We look for the biaxial strain in the (10-10) plane that brings the strain normal to the plane of Be (hcp) to -0.35 %, allowing a tolerance of 0.03 %. The calculations use PBEsol in Quantum ESPRESSO. Calculations are available only at -1.5, -0.75, +0.75 and +1.5 %, so the answer has to be one of these settings.

A first calculation at -0.75 % yields 0.15 %.

With the value too high, the relevant fact is that a crystal that is stretched in a plane usually gets thinner across it. Accordingly the next run uses +1.5 %, giving -0.33 %. We have thus reached -0.35 % within the tolerance, and the search finishes here.